Finding the pressure that gives Al2GaAs3 (Imm2) a chosen lattice parameter b

Runs with LDA in GPAW 26.7.0 are used to find the pressure that brings the lattice parameter b of Al2GaAs3 (Imm2) to 11.883 Å, within 0.010 Å. Calculations are available only at 0, 1.5, 3, 4.5 and 6 GPa.

The first result, at 0 GPa, is 11.955 Å. So far the result is too high, and pressure usually shortens the lattice parameters. The search therefore continues with 3 GPa, giving 11.811 Å. By a straight line through the last two points the target lies at about 1.5 GPa. The run at 1.5 GPa, nearest to it, gives 11.880 Å. The result is within the tolerance, and no further run is needed.